We seek the biaxial strain in the (001) plane at which the in-plane stress of ScAl (CsCl type) equals 0.8 GPa to within 0.1 GPa. The calculations use PET-OMAD-S as implemented in UPET. Runs are limited to -2.4, -1.2, +1.2 and +2.4 %, and no intermediate settings are available.

The first run, at -1.2 %, gives -0.7 GPa. So far the value is too low. It is known that more stretching needs more tensile stress. The search therefore moves to +1.2 %, which gives 0.8 GPa. With this, the target of 0.8 GPa is met within the tolerance, and the search stops here.